Searching crystals of space group P3m1 that contain silicon for a wanted Young's modulus

Out of 9 crystals of space group P3m1 that contain silicon, we want the one with a Young's modulus of 103.38 GPa, within 10.00 GPa. Calculations use PET-MAD-S 1.6 in UPET and treat one candidate at a time. Earlier calculations give the formation energy of each candidate, as listed in the table below.

<table>
<tr><th>candidate</th><th>formation energy (eV/atom)</th></tr>
<tr><td>HfWSi</td><td>0.046</td></tr>
<tr><td>SiGe3Pb2</td><td>0.265</td></tr>
<tr><td>Si4SnC5</td><td>−0.006</td></tr>
<tr><td>TaSi4C5</td><td>−0.206</td></tr>
<tr><td>TiSi2C3</td><td>−0.264</td></tr>
<tr><td>NbSi2C3</td><td>−0.105</td></tr>
<tr><td>Si4GePb</td><td>0.214</td></tr>
<tr><td>TaVSi</td><td>0.045</td></tr>
<tr><td>SiSn2C5</td><td>1.091</td></tr>
</table>

What we know from crystals of space group P3m1 that contain silicon is that a higher formation energy tends to come with a lower Young's modulus. The choice of candidates follows from this.

1. We start with TiSi2C3 and obtain 289.89 GPa.
2. The value exceeds the target, so SiGe3Pb2, with a higher formation energy of 0.265 eV/atom, comes next and gives 62.47 GPa.
3. A linear estimate from the last two points suggests a formation energy near 0.170 eV/atom. The closest remaining candidate is Si4GePb, at 0.214 eV/atom, which gives 95.23 GPa.

This crystal matches the target of 103.38 GPa, and the search ends after three runs.